Search among crystals that contain zirconium for a target band gap

Here, 15 crystals that contain zirconium are candidates, and the task is to find one whose band gap is 3.533 eV, within 0.200 eV. Band gap is calculated for each in turn with PBEsol in GPAW. Earlier calculations give the formation energy for each candidate, as listed below.

```json
[
  {"candidate": "Zr2Si3GeN8 (Pm)", "formation energy (eV/atom)": -1.0092},
  {"candidate": "ZrTaSi2Ge2 (C2)", "formation energy (eV/atom)": -0.5305},
  {"candidate": "Rb2ZrF6 (P-3m1)", "formation energy (eV/atom)": -3.4203},
  {"candidate": "ZrSn3C4 (P-43m)", "formation energy (eV/atom)": 0.5717},
  {"candidate": "ZrSi3O8 (C222)", "formation energy (eV/atom)": -2.7270},
  {"candidate": "ZrHfO4 (Pmmm)", "formation energy (eV/atom)": -3.4909},
  {"candidate": "ZrWN (Cm)", "formation energy (eV/atom)": -0.9061},
  {"candidate": "KScZr2O6 (P4/mmm)", "formation energy (eV/atom)": -2.9469},
  {"candidate": "ZrNb2SnO8 (Pmm2)", "formation energy (eV/atom)": -2.5152},
  {"candidate": "ZrNi4Sn (F-43m)", "formation energy (eV/atom)": -0.4325},
  {"candidate": "LuYZrTa (Pmm2)", "formation energy (eV/atom)": 0.2311},
  {"candidate": "ZrZnSi (P-62m)", "formation energy (eV/atom)": -0.5921},
  {"candidate": "ZrSi3O8 (P3)", "formation energy (eV/atom)": -2.8600},
  {"candidate": "ZrMn2 (cubic Laves)", "formation energy (eV/atom)": -0.2445},
  {"candidate": "BaSrZr2O6 (Cmmm)", "formation energy (eV/atom)": -3.3653}
]
```

In earlier results for crystals that contain zirconium, crystals with a higher formation energy mostly show a smaller band gap, and the candidates are chosen accordingly. Zr2Si3GeN8 is the first candidate. Its band gap is 1.947 eV. ZrNb2SnO8 follows, as its formation energy of -2.5152 eV/atom is lower and the last result was too low. The result is 0.000 eV. Contrary to the rule of thumb, the value for ZrNb2SnO8 is further from the target, so more than formation energy matters. The search proceeds. Since the result is too low, ZrHfO4 is chosen for its lower formation energy (-3.4909 eV/atom). It gives 3.523 eV. Here the result falls within the tolerance, identifying this crystal as the one looked for.